# Share of Rh replaced by Sb as a means to set the formation energy of Rh3Se8 (R-3)

We determine, with PBEsol in VASP, the share of Rh replaced by Sb at which Rh3Se8 (R-3) attains a formation energy of -0.04 eV/atom to within 0.02 eV/atom. The accessible settings are restricted to 0, 33.3, 66.7 and 100 %.

The run at 33.3 % returns -0.28 eV/atom. The result lies below the target. To find the direction, we calculate at 0 % and obtain -0.44 eV/atom. The last step moved the wrong way. The next run, at 66.7 %, gives -0.16 eV/atom. From a straight line through the last two points, the target lies near 95 %. The run at 100 %, closest to it, yields -0.05 eV/atom. The result lies within tolerance, so the search stops after four runs.

All runs described above are listed below in the order performed.

| share replaced (%) | formation energy (eV/atom) |
|---|---|
| 33.3 | -0.28 |
| 0 | -0.44 |
| 66.7 | -0.16 |
| 100 | -0.05 |